## Finding the pressure that sets the volume per atom of CuSe (P6_3/mmc)

Which pressure gives CuSe (P6_3/mmc) a volume per atom of 18.799 Å³, within 0.090 Å³? Runs with PBEsol in VASP 6.6.1 are used to find it. Runs are available only at 0, 3, 6 and 9 GPa.

Starting at 0 GPa, the calculation gives 19.451 Å³. The last result was too high. The next setting was chosen on the side indicated by a known effect. That effect is that pressure lowers the volume per atom. With 6 GPa, the value is 18.203 Å³.

A straight line through the last two results meets the target near 3.1 GPa. The run at 3 GPa gives 18.770 Å³. This value lies close enough to the target of 18.799 Å³. The search is complete.